A crystal with the wanted mean nearest-neighbour distance among crystals of space group P-1

Using LDA in CP2K, we calculate the mean nearest-neighbour distance of 11 crystals of space group P-1 one by one until one reaches 2.174 Å within 0.040 Å. The candidates and their known mean atomic masses are listed below.

```json
[
  {"candidate": "CoCuP4", "mean atomic mass (u)": 41.06},
  {"candidate": "MnSb2F12", "mean atomic mass (u)": 35.10},
  {"candidate": "AsP2H5O10", "mean atomic mass (u)": 16.77},
  {"candidate": "Si5Pb", "mean atomic mass (u)": 57.94},
  {"candidate": "Zn2AsO5", "mean atomic mass (u)": 35.71},
  {"candidate": "Cd3Br4Cl2", "mean atomic mass (u)": 80.86},
  {"candidate": "NiSb2F12", "mean atomic mass (u)": 35.35},
  {"candidate": "Na2ZnSnO4", "mean atomic mass (u)": 36.76},
  {"candidate": "P3H5O10", "mean atomic mass (u)": 14.33},
  {"candidate": "As3H5O10", "mean atomic mass (u)": 21.66},
  {"candidate": "YScIn2N4", "mean atomic mass (u)": 52.44}
]
```

The choice is guided by earlier results for crystals of space group P-1: there, a higher mean atomic mass mostly means a larger mean nearest-neighbour distance. We start with MnSb2F12. Its mean nearest-neighbour distance comes out as 1.934 Å. The value falls short, so we choose a higher mean atomic mass. YScIn2N4, with 52.44 u, gives 2.265 Å. Linear estimate from the last two results: mean atomic mass about 47.67 u. Nearest remaining: CoCuP4, with 41.06 u, giving 2.186 Å. That matches the target of 2.174 Å, so this crystal is the one sought. The search ends after three runs.